### Search over biaxial strain in the (100) plane for a target volume per atom of NaCdSb (Pnma)

I wanted to know at which biaxial strain in the (100) plane the volume per atom of NaCdSb (Pnma) reaches 25.71 Å³, within 0.08 Å³. I answered this with calculations using r2SCAN+D3(BJ) in the unnamed code. I can only run the calculation at the following settings: -2.4, -1.2, 0, +1.2 and +2.4 %.

I started at 0 %, which gives 26.18 Å³. The current value is too high. From physics, stretching a crystal usually gives it more volume. The next setting is therefore -2.4 %, and there the value is 25.35 Å³. A straight line through the last two runs reaches the target at about -1.4 %. The nearest setting available is -1.2 %, which gives 25.76 Å³. The result meets the target of 25.71 Å³ within the tolerance, so the search ends after three runs.